This entry records a search for the pressure that brings the shortest interatomic distance of VPbO3 (cubic perovskite) to 1.900 Å, with a tolerance of 0.002 Å. Each run uses PBEsol in the unnamed plane-wave code. Runs can be carried out at -2, -1, 0, 0.3, 0.7, 1.5, 3, 5, 7.5 and 10 GPa, and nowhere in between.

Starting at 0 GPa, the result is 1.922 Å. At this stage the result is too high. It is known that pressure usually brings the atoms closer together, so the search moved to 0.3 GPa, which gave 1.921 Å. A straight line through the last two runs reaches the target at about 6.60 GPa. The nearest available setting is 7.5 GPa, which gives 1.901 Å. With 1.901 Å at 7.5 GPa, the target of 1.900 Å is reached. In total, three runs were made.